Among 8 films with (010) faces, one with an electron affinity of 5.03 eV (tolerance 0.07 eV) is sought. Candidates are calculated one after the other with vdW-DF2 in SIESTA. The geometries were taken from an earlier relaxation with PBEsol.

The following table lists the band gap of each candidate, taken from earlier calculations.

| candidate | crystal structure | film | band gap (eV) |
|---|---|---|---|
| NaLiY2Se4(010) | C2/m | 6.1 Å | 1.14 |
| YTaO4(010) | P2/c | 10.8 Å | 4.10 |
| GaInN2(010) | Cm | 5.0 Å | 0.56 |
| KIO3(010) | P2_1/m | 9.6 Å | 3.31 |
| CaCdS2O8(010) | Amm2 | 3.5 Å | 3.07 |
| PdSeS(010) | P2_1/c | 5.7 Å | 0.57 |
| Pb2O3(010) | Cmcm | 11.1 Å | 1.16 |
| Ge3Sn(010) | P2_1/m | 6.2 Å, H-capped | 1.60 |

The choice of candidates is guided by earlier results for films with (010) faces, in which a larger band gap mostly came with a smaller electron affinity.

Starting with CaCdS2O8(010), we obtain an electron affinity of 4.42 eV.

To bring the value up, we go to a smaller band gap. The candidate Pb2O3(010), at 1.16 eV, gives 4.18 eV.

The step to Pb2O3(010) increased the distance to the target. Clearly the band gap does not account for everything, so we continue. To bring the value up, we go to a smaller band gap. The candidate GaInN2(010), at 0.56 eV, gives 4.99 eV.

This is the crystal that was looked for, so the search ends here.